Which of 11 films with (010) faces has an ionisation energy of 5.96 eV, within 0.10 eV? We calculate the ionisation energy for one candidate at a time with PBE in GPAW 26.7.0. For reference, the following table lists the mean nearest-neighbour distance of each candidate, taken from earlier calculations.

```
candidate       crystal structure    film  mean nearest-neighbour distance (Å)
ZnAs(010)                    Pbca   7.3 Å                                2.462
Al2AsP(010)                    Cm   7.9 Å                                2.382
SiO2(010)                  Pna2_1   7.1 Å                                1.600
GaInSbAs(010)                Pmm2  11.0 Å                                2.635
Mg4CdO5(010)                 Immm   6.6 Å                                2.147
Ge2SnTe3(010)                  Cm   6.5 Å                                2.767
CoNiF4(010)                  Cmmm  13.3 Å                                2.013
SiGeO4(010)                  Cmmm  12.4 Å                                1.818
In3SbAsP(010)                  Cm   4.4 Å                                2.593
AlGaInAs3(010)               Imm2  10.4 Å                                2.513
ZrTiS4(010)                P2_1/m   5.6 Å                                2.349
```

Among films with (010) faces, earlier results indicate that the mean nearest-neighbour distance and the ionisation energy tend to move in opposite directions. This is used to guide the choice. First up is ZnAs(010), which gives 4.88 eV. The last result is too low, which points to a crystal with a smaller mean nearest-neighbour distance. For CoNiF4(010), with 2.013 Å, we get 5.99 eV. This is the crystal we were looking for, so the search stops here.